The formation energy of crystals of space group C2 and the search for a set value

The task: find, among 13 crystals of space group C2, one with a formation energy of -0.9027 eV/atom, to within 0.0600 eV/atom. Each candidate is calculated separately with LDA in CP2K.

From earlier calculations, the volume per atom of each candidate is known:

| candidate | volume per atom (Å³) |
|---|---|
| Ge2CO6 | 10.60 |
| Si2CO6 | 9.85 |
| SiC3O8 | 8.30 |
| Cd2SeS | 25.91 |
| Sn2CO6 | 11.76 |
| Sn2Pb3Te3SeS | 28.95 |
| Cd2Ge2AsP3 | 22.21 |
| Cd2Sn2AsP3 | 25.02 |
| SiGe2Sn3N8 | 12.31 |
| CaMg5N4 | 12.76 |
| In5As3P2 | 26.51 |
| Al2GaAg3Se6 | 23.60 |
| Ga2In4Sb3As3 | 28.54 |

Earlier results for crystals of space group C2 give a useful rule. A larger volume per atom mostly comes with a higher formation energy. So the volume per atom guides the choice.

1. We start with Si2CO6. The result is -2.3936 eV/atom.
2. The result is below the target. Next: a crystal with a larger volume per atom, namely Cd2SeS (25.91 Å³). Result: -0.5963 eV/atom.
3. From a straight line through the two most recent points, a volume per atom of about 23.17 Å³ is expected to meet the target. Among those left, Al2GaAg3Se6 (23.60 Å³) is nearest, and its result is -0.4948 eV/atom.
4. The result for Al2GaAg3Se6 moved away from the target. This goes against the rule of thumb. So volume per atom is not all that counts. The search goes on. Since the result is too high, we choose a crystal with a smaller volume per atom. This is Cd2Ge2AsP3, at 22.21 Å³. Its result is -0.0801 eV/atom.
5. Cd2Ge2AsP3 breaks the rule of thumb. Its result moved away from the target. Clearly volume per atom is not the only factor. We go on. Since the result is too high, we choose a crystal with a smaller volume per atom. This is CaMg5N4, at 12.76 Å³. Its result is -0.8649 eV/atom.

So the search ends with this crystal, close enough to -0.9027 eV/atom.